At what pressure does Zr3Fe4Sb2 (P-62m) attain a mean nearest-neighbour distance of 2.4727 Å, to within 0.0010 Å? Calculations with PBEsol in VASP 6.6.1 are used to answer this. Within this study, a crystal can be evaluated at 0, 1.5, 3, 4.5 and 6 GPa only.

Starting at 0 GPa, one obtains 2.4788 Å.
So far the value is too high. It is known that pressure usually brings the atoms closer together. The search therefore moves to 1.5 GPa, and the result is 2.4726 Å.
The target is reached at 1.5 GPa, where the calculated value is 2.4726 Å.
Interpolated between the runs, the setting that gives exactly 2.4727 Å lies near 1.48 GPa.